# On the strain along [010] under uniaxial stress required for a given volume per atom in ZrTiN2 (C2/m)

The question addressed here is what strain along [010] under uniaxial stress gives ZrTiN2 (C2/m) a volume per atom of 10.53 Å³, allowing a deviation of 0.01 Å³. It is answered by calculations with PET-OMAD-S in UPET. Calculations are available only at -0.8, 0, +0.8 and +1.6 %.

The value obtained at 0 %, the starting point, is 10.57 Å³. So far the value is too high. It is known that stretching a crystal usually gives it more volume. The search therefore continues with -0.8 %, and the result is 10.53 Å³. This result is close enough to the target, within the stated tolerance, and the search ends at this point.